Runs with PBEsol in Quantum ESPRESSO are used to pin down the pressure at which the lattice parameter c of TaAlO4 (Cmmm) equals 2.983 Å, to within 0.001 Å. Worth bearing in mind that runs are limited to 0, 3, 6 and 9 GPa.

First run at 3 GPa: 2.976 Å. 0 GPa was chosen next because pressure usually shortens the lattice parameters and the last value was too low. It comes out at 2.983 Å. That is near enough to 2.983 Å. Search finished after two runs.